Search over share of Se replaced by S for a target density of Zn3CdTeSe3 (Pmm2)

Wanted is the share of Se replaced by S at which the density of Zn3CdTeSe3 (Pmm2) comes to 5.261 g/cm³, give or take 0.030 g/cm³. The answer comes from calculations with PBE+D3(BJ) in CP2K. Results can be obtained at 0, 33.3, 66.7, 83.3 and 100 % only.

The search starts at 66.7 %. The result is 5.023 g/cm³. The result is too low, and one run cannot show the direction. So the next run is at 100 %, which gives 4.785 g/cm³. A linear estimate from the last two runs puts the target at about 33 %. The closest setting on offer is 33.3 %. It gives 5.240 g/cm³. This matches the target of 5.261 g/cm³ within the tolerance. The search stops here.